To find which of 9 crystals of two elements reaches a maximum zone-centre phonon frequency without LO shift of 399.42 cm⁻¹ within 5.00 cm⁻¹, we ran PBE+D3 calculations in GPAW 26.7.0, one candidate at a time. Each candidate's volume per atom had been calculated earlier. These values are given below.

```
candidate     structure  volume per atom (Å³)
InP         zinc blende                25.803
Li2Se      antifluorite                17.162
Li2Te      antifluorite                21.931
GaS            P6_3/mmc                22.175
Li2O       antifluorite                 8.103
LiCl           wurtzite                20.217
Li2S       antifluorite                14.856
CuCl           wurtzite                19.318
ZnTe           wurtzite                28.304
```

The choice followed earlier results for crystals of two elements, in which a larger volume per atom was mostly accompanied by a lower maximum zone-centre phonon frequency without LO shift. The first candidate was Li2Te, and its maximum zone-centre phonon frequency without LO shift came out as 310.92 cm⁻¹. Too low. The next candidate, Li2S, had a smaller volume per atom of 14.856 Å³ and came out at 396.06 cm⁻¹. That matched the target of 399.42 cm⁻¹, and no further crystals were checked.